Among 9 crystals that contain magnesium, a crystal with a band gap of 4.4 eV, within 0.1 eV, was sought. Candidates were calculated one after another using PBE0 in VASP. Before these calculations, the structures had been relaxed with HSE06. For each candidate, the mean atomic mass was known beforehand:

| candidate | structure | mean atomic mass (u) |
|---|---|---|
| MgSn2SeS2 | I4/mmm | 67.47 |
| Ca2MgO3 | P-3m1 | 25.41 |
| Ba2MgO3 | P-3m1 | 57.83 |
| MgZn2O3 | P-3m1 | 33.84 |
| Mg2TiGeO6 | C2/m | 26.51 |
| CaMgPb2P4 | I-4 | 75.33 |
| Mg2GeSnO6 | C2/m | 33.59 |
| MgPbP2 | I-42d | 73.36 |
| MgPb2SeS2 | I4/mmm | 96.97 |

In earlier results for crystals that contain magnesium, a smaller band gap was mostly found where the mean atomic mass was higher. This trend guided the search. The first calculation, for MgSn2SeS2, gave 1.6 eV. Since the last result fell short of the target, Ca2MgO3 was tried next, as its mean atomic mass of 25.41 u was lower. It gave 6.5 eV. Since the last result exceeded the target, MgZn2O3 was tried next, as its mean atomic mass of 33.84 u was higher. It gave 4.4 eV. The tolerance was met with this crystal, and the search ended.